This search asks which pressure gives W2TeSe3 (P3m1) a band gap of 0.822 eV, with a tolerance of 0.020 eV. The answer comes from a series of calculations with rev-vdW-DF2 in VASP. Only 0, 2, 4 and 8 GPa are available as settings for the runs, and any answer must be chosen from among them.

The first run is made at 4 GPa and gives a value of 0.604 eV. That lies below the target, and one run alone cannot tell us the direction. A second run at 8 GPa gives 0.462 eV. From a linear estimate based on the latest two runs, the target should be reached at about −2.1 GPa. We choose 0 GPa as the nearest setting and obtain 0.821 eV. This is close enough to 0.822 eV to count as a match, so no further runs are needed. In total we made three runs.